At which share of Se replaced by Te does the lattice parameter a of In2Cu2Se3S (C2) reach 13.3572 Å, within 0.0300 Å? Calculations with PET-MAD-S 1.6 in UPET are used to answer this question. Within this study, a crystal can be computed at 0, 33.3, 66.7 and 100 % only.

A first calculation at 100 % yields 13.5778 Å. Since the first run already used an extreme setting and its result came out too high, there was no choice about the direction of the next step. That step was 33.3 %, with a result of 13.1423 Å.

The two latest results, joined by a straight line, suggest about 66 %. At 66.7 %, the closest available value, the calculation gives 13.3636 Å. The result falls within the tolerance, which concludes the search.